Finding the pressure at which AgPbBrO (P4/nmm) reaches a target volume per atom

For AgPbBrO (P4/nmm), we look for the pressure that gives a volume per atom of 25.1 Å³ within 0.2 Å³. Each run is a calculation with r2SCAN+rVV10 in the unnamed plane-wave code. The setup permits calculations at 0, 1, 2, 3 and 4 GPa, and no other values can be chosen.

The first run, at 2 GPa, gives 24.2 Å³. The value obtained so far is too low. Since pressure lowers the volume per atom, the next run uses 1 GPa, which gives 25.2 Å³. The result falls within the tolerance, and the search stops after two runs.